**Finding a target band gap among crystals that contain potassium**

To find a crystal with a band gap of 1.46 eV, within 0.20 eV, candidates from a set of 11 crystals that contain potassium are calculated one by one. The calculations use PBE0@PBE in GPAW 26.7.0. The calculations use structures that had first been relaxed with r2SCAN. The search uses the mean atomic mass of each candidate, already known and given in this table.

| candidate | structure | mean atomic mass (u) |
|---|---|---|
| K3Sb | P6_3/mmc | 60 |
| K3Ag3As2 | R-3m | 74 |
| K4CdAs2 | R-3m | 60 |
| K3NbSe4 | R3c | 66 |
| K2Y2S3O | Pm | 46 |
| KLaSn2O6 | P4/mmm | 51 |
| K4CdP2 | R-3m | 47 |
| KF | rock salt | 29 |
| K2NbSbO6 | Amm2 | 39 |
| K4ZnAs2 | R-3m | 53 |
| KCl | rock salt | 37 |

Among crystals that contain potassium, earlier results suggest that the band gap mostly falls as the mean atomic mass rises. The search uses this to choose the next candidate.

The first candidate is K4ZnAs2, and its band gap comes out as 2.00 eV. To bring the result down, the search picks a crystal with a higher mean atomic mass: K3Sb (60 u). It gives 1.51 eV. It matches the target of 1.46 eV, so the search ends here.